This section searches for the biaxial strain in the (0001) plane that brings the minimum direct gap of AlBiO3 (R3c) to 3.44 eV, to within 0.01 eV, using r2SCAN calculations in VASP. For this question the available settings are -2, -1, 0, +1 and +2 %. No other values can be computed.

The search starts at 0 %, with a result of 3.46 eV.

The value is too high, but one run alone does not show the direction. A run at −1 % follows and gives 3.44 eV. Since this falls within the tolerance, the search is complete after two runs.